### Ionisation energy as a selection criterion for films with (001) faces

The task is to find, among 13 films with (001) faces, one with an ionisation energy of 6.306 eV ± 0.200 eV. The candidates are calculated one after another with HSE06@PBE in GPAW. The crystal structures were relaxed beforehand with PBE.

The table below gives the band gap of every candidate, taken from earlier calculations.

```
candidate     crystal structure              film  band gap (eV)
LuTaO4(001)                P2/c             7.9 Å            5.0
SnO2(001)                  Pbcn            10.6 Å            1.9
SnF2(001)              P4_12_12             6.3 Å            3.8
MgWO4(001)                 P2/c            10.0 Å            5.4
RbF(001)              rock salt            11.5 Å            6.7
YNbO4(001)                 P2/c             5.3 Å            6.0
SrTe2(001)                 Pa-3             7.9 Å            2.4
Si2Ge(001)                 C2/m   3.8 Å, H-capped            2.7
MgTa2O6(001)           P4_2/mnm             4.6 Å            3.6
Al2O3(001)                 C2/m            22.0 Å            4.6
YN(001)               rock salt            14.7 Å            1.3
SiGe(001)                  Pmma  16.8 Å, H-capped            1.4
ZnAs(001)                  Pbca             7.6 Å            1.4
```

Earlier results for films with (001) faces show that those with a larger band gap mostly have a higher ionisation energy. This guides the choice of candidates. We start with YNbO4(001), which gives 8.492 eV. This is too high, so a crystal with a smaller band gap is taken next: SnF2(001), with 3.8 eV. It gives 6.259 eV. The search ends here after two runs: this crystal meets the target.